Which of 13 crystals that contain tin has a Young's modulus of 134.1 GPa, within 6.0 GPa? The Young's modulus is calculated for one candidate at a time with PET-OMat-S in UPET 0.3.1. Values of the mean nearest-neighbour distance from earlier calculations are given for each candidate in the table below.

```
candidate           mean nearest-neighbour distance (Å)
SnC (wurtzite)                                   2.1970
Hf2NiPtSn2 (R3m)                                 2.6661
CeSn3 (Cu3Au type)                               3.3385
CrCuSn2O6 (R3)                                   2.0491
SiGe4SnN8 (R3m)                                  1.9165
CoCuPdSn (Pmm2)                                  2.7017
Ni3Sn3Sb (Cm)                                    2.5994
Al6AuSn (P4/mmm)                                 2.8666
CoAuSn2 (R3)                                     2.6251
GeSn2C (Cm)                                      2.3695
Si5Sn (I-4m2)                                    2.4209
GaNi6SnP (P-6)                                   2.3253
V4Ni4Si3Sn (P-43m)                               2.3753
```

Among crystals that contain tin, a larger mean nearest-neighbour distance has mostly gone with a lower Young's modulus in earlier results, and the choice is guided by this.

The first candidate is Si5Sn, with a Young's modulus of 116.6 GPa.

The value lies below the target, so GeSn2C, whose mean nearest-neighbour distance of 2.3695 Å is smaller, is calculated next, giving 88.9 GPa.

Against expectation, the result for GeSn2C is further off, and the mean nearest-neighbour distance alone cannot be relied upon. With the result below the target, SnC follows, having a mean nearest-neighbour distance of 2.1970 Å, which is smaller. Its result is 217.4 GPa.

Drawing a straight line through the two latest results gives a mean nearest-neighbour distance of roughly 2.3088 Å. GaNi6SnP, with 2.3253 Å, is nearest among those remaining and returns 133.4 GPa.

The result falls within the tolerance of the target, so this is the crystal being sought.